Using PBE+D3 in CP2K 2026.2, I search for the biaxial strain in the (001) plane that gives ZnS (zinc blende) a mean nearest-neighbour distance of 2.3354 Å, with a tolerance of 0.0010 Å. Only the following settings can be used for a run: -1.5, 0, +1.5 and +3 %.

My first run is at +1.5 % and gives 2.3446 Å. So far the result has been too high. Stretching a crystal usually moves its atoms apart, which is why I chose -1.5 % for the next run. The result was 2.3265 Å. The straight line through the last two results crosses the target at about 0.0 %. At the nearest setting, 0 %, I get 2.3354 Å. This result is close enough to the target of 2.3354 Å, and I end the search after three runs.